The aim is to establish, by PET-MAD-S 1.6 calculations in UPET, the pressure at which the change in volume per atom of HgSiN2 (P3m1) equals -5.3 % to within 0.2 %. Runs are limited to 2.5, 5, 7.5 and 10 GPa, and no intermediate settings are available.

A first calculation at 2.5 GPa yields -1.5 %. Because the first setting was at the edge of the range and its value was too high, the remaining settings all lie in one direction. 7.5 GPa follows and returns -4.2 %. A straight line through the last two runs suggests 9.5 GPa. The nearest setting that can be used is 10 GPa, giving -5.4 %. This is within tolerance of the target, so the search ends after three runs.